Which biaxial strain in the (001) plane brings the strain normal to the plane of Ca2Mn2N (P4/mmm) to -0.13 %, within 0.03 %, can be answered with PBE calculations in Quantum ESPRESSO 7.5, and that is what was done here. The choice is restricted to -1, -0.5, +0.5 and +1 %, since those are the only settings at which runs can be made.

Starting at -0.5 %, the calculation yields 0.19 %.

Because a crystal that is stretched in a plane usually gets thinner across it, a result that is too high points toward +1 %. Running that setting gives -0.32 %.

A straight line through the last two runs reaches the target at about +0.44 %. The nearest available setting is +0.5 %, which gives -0.14 %.

This is close enough to the target of -0.13 %, and the search ends after three runs.

For reference, here are all the runs described above, in the order I made them:

```
strain (%),normal strain (%)
-0.5,0.19
1,-0.32
0.5,-0.14
```